Among 12 gallium-doped crystals, we seek one with a maximum gap near the Fermi level of 2.4 eV within 0.1 eV. The maximum gap near the Fermi level is calculated for one candidate at a time with PBEsol in Quantum ESPRESSO 7.5. Previously calculated values of the distance to the site's neighbours are available for all candidates and are reported in the table that follows.

```
candidate,crystal structure,defect,mean distance to neighbours (Å)
Ge2SiN4,I-42d,"Ga-doped, cell of 28 atoms",1.91
SiC,P6_3mc,"Ga-doped, cell of 48 atoms",1.99
Ba2TiSnO6,Fm-3m,"Ga-doped, cell of 40 atoms",2.01
ZnSnO3,R-3,"Ga-doped, cell of 40 atoms",2.06
MgZnO2,R-3m,"Ga-doped, cell of 28 atoms",2.08
InAlN2,P3m1,"Ga-doped, cell of 36 atoms",1.94
ZrHfSi2O8,I-4m2,"Ga-doped, cell of 36 atoms",1.80
TiSiO4,F-43m,"Ga-doped, cell of 24 atoms",1.80
AlInAsP,Pmm2,"Ga-doped, cell of 24 atoms",2.40
LiNbO3,R3c,"Ga-doped, cell of 40 atoms",1.98
ZnIn2Se4,I-4,"Ga-doped, +0.75% biaxial strain in the (001) plane, cell of 35 atoms",2.46
ZnCdSn2O6,R3,"Ga-doped, cell of 40 atoms",2.03
```

For gallium-doped crystals, prior data suggest that the distance to the site's neighbours and the maximum gap near the Fermi level move in opposite directions: a larger distance to the site's neighbours mostly coincides with a smaller maximum gap near the Fermi level. This relation is used to guide the search.

The first candidate is Ga-doped InAlN2, with a calculated maximum gap near the Fermi level of 0.6 eV. The result being too low, the search proceeds to Ga-doped ZrHfSi2O8, whose distance to the site's neighbours of 1.80 Å is smaller. It returns 4.7 eV. A linear estimate from the two most recent results suggests a distance to the site's neighbours of approximately 1.88 Å. The nearest remaining candidate is Ga-doped Ge2SiN4, with 1.91 Å, which yields 2.4 eV. This identifies the crystal sought, and no further candidates need to be examined.